This search looks for the strain along [010] under uniaxial stress at which the minimum direct gap of AlIn2Se3 (P1) comes to 1.561 eV, within 0.020 eV. Each run uses HSE06+D3 in VASP 6.6.1. Only the values 0, +1.2, +2.4 and +3.6 % can be sampled in the calculations.

The first run, at +3.6 %, gives 1.510 eV. Run one used the outermost setting, and the value came out too low. The remaining settings are all on one side. The search moved to +1.2 %. This run gave 1.725 eV. The target lies between the results at +1.2 % and +3.6 %. The next run is at +2.4 %, between the two. It gives 1.620 eV. We found no setting that fits. +2.4 % and +3.6 % are neighbouring settings, and their results bracket the target of 1.561 eV. Both fall outside the tolerance. +3.6 % gives the closest value, 1.510 eV. A straight line between the two results meets the target at about +3.0 %.